Which of the films with (110) faces has the wanted ionisation energy

I looked for an ionisation energy of 5.984 eV, within 0.100 eV, among 10 films with (110) faces. Each candidate was calculated in turn, using PBE in CP2K. I didn't relax the structures with the method used here. They had been relaxed with PBEsol beforehand.

Earlier calculations give the band gap for each candidate:

```
candidate	crystal structure	film	band gap (eV)
SiGe(110)	zinc blende	9.8 Å, H-capped	1.21
InCuSe2(110)	I-42d	6.1 Å	0.67
SiGeO4(110)	I4_1md	4.3 Å	3.19
SrCaPBr(110)	–	9 Å, Ca at the surface	0.87
ZrO2(110)	I4_1/amd	7.1 Å	3.30
V2Cd2O7(110)	C2/m	16.3 Å	2.55
Mg3ZnO4(110)	P4/mmm	4.2 Å	2.33
YAl2N3(110)	Cmc2_1	15.0 Å	2.20
ZnS(110)	zinc blende	7.6 Å	2.54
Sc2Si2O7(110)	C2/m	15.2 Å	4.06
```

Earlier results help here. For films with (110) faces, those with a larger band gap mostly show a higher ionisation energy. So the band gap guides the search.

I started with Mg3ZnO4(110), which gave 4.932 eV. That falls short. A crystal with a larger band gap should help, so I ran ZrO2(110), whose band gap is 3.30 eV. It gave 5.960 eV. This one fits, so I stopped here.